## Finding the biaxial strain in the (001) plane that gives ScNbO4 (P2/c) a chosen mean nearest-neighbour distance

This search looks for the biaxial strain in the (001) plane that gives ScNbO4 (P2/c) a mean nearest-neighbour distance of 1.937 Å, to within 0.001 Å. Each run is a PBEsol calculation in VASP 6.6.1. The possible settings are -2, -1, 0, +1 and +2 %. Values between them were not calculated.

The search starts at 0 %. This gives 1.940 Å.

The result so far was too high. Since stretching a crystal usually moves its atoms apart, the next run used -2 %. It gave 1.934 Å.

A linear estimate from the last two runs puts the target near -1.0 %. The closest setting is -1 %, which gives 1.937 Å.

At -1 %, the result of 1.937 Å meets the target of 1.937 Å. The search ends after three runs.